Search among crystals that contain titanium for a target density of states near the Fermi level

Candidates: 14 crystals that contain titanium. Wanted: a density of states near the Fermi level of 0.15 states/eV per atom, allowing 0.02 states/eV per atom. Each is calculated in turn with BLYP in Quantum ESPRESSO. Earlier calculations already give the volume per atom of every candidate. Listed below.

```
candidate  structure  volume per atom (Å³)
TiMoN2      P6_3/mmc                10.319
TiPtSi2       P4/mmm                15.206
Ti2IrSi2      P4/mbm                15.397
TiTa3C4         Cmmm                11.339
Li2TiAl      Heusler                15.368
TiN        rock salt                 9.922
TiMoN2          Pmm2                10.252
Ti2PtSi2      P4/mbm                15.569
HfTi2CN2       P-3m1                11.015
TiC        rock salt                10.521
TiNiSi2       P4/mmm                13.584
TiB2          P6/mmm                 8.821
TiIrSi2       P4/mmm                14.606
TiH2        fluorite                 7.464
```

Earlier results for crystals that contain titanium show that those with a larger volume per atom mostly have a higher density of states near the Fermi level. Used this to choose the next candidate.

Began with TiNiSi2 and got 0.51 states/eV per atom. Going to a smaller volume per atom because the value is too high: TiB2, volume per atom 8.821 Å³, result 0.14 states/eV per atom. This is the crystal sought (target 0.15 states/eV per atom). Search stopped after two runs.